We looked for a crystal with a work function of 4.272 eV, give or take 0.070 eV, among 14 films with (010) faces. Candidates were calculated one by one with AM05 in SIESTA 5.4.2.

The table below lists the mean nearest-neighbour distance of each candidate, as found in earlier calculations.

| candidate | crystal structure | film | mean nearest-neighbour distance (Å) |
|---|---|---|---|
| TiSi(010) | – | 8 Å, Ti at the surface | 2.64 |
| VNi4Mo(010) | – | 7 Å, Mo at the surface | 2.46 |
| Ag3NO3(010) | – | 9 Å, N at the surface | 2.02 |
| VCrNi4(010) | – | 7 Å, Cr at the surface | 2.41 |
| VNi2(010) | – | 7 Å, V at the surface | 2.43 |
| MgZn3O4(010) | Amm2 | 3.9 Å | 1.91 |
| TiMoSi2(010) | – | 8 Å, Mo at the surface | 2.64 |
| NiCu2Sn(010) | P2_1/m | 8.6 Å | 2.54 |
| Ag3O4(010) | – | 9 Å, O at the surface | 2.03 |
| TaNb(010) | Cmme | 7.0 Å | 2.78 |
| Si3Sn2C(010) | Imm2 | 11.8 Å | 2.24 |
| PtSi(010) | Pnma | 5.5 Å | 2.39 |
| TiTaSi2(010) | – | 8 Å, Ta at the surface | 2.64 |
| NiSi(010) | Pmmn | 8.2 Å | 2.31 |

For films with (010) faces, earlier results point to a rule: a larger mean nearest-neighbour distance usually means a smaller work function. That guides the choice of candidates.

We start with MgZn3O4(010), which gives 4.916 eV. Too high. We move to a larger mean nearest-neighbour distance and try Si3Sn2C(010) (2.24 Å), which gives 4.223 eV. This crystal is the one we were after, and the search ends.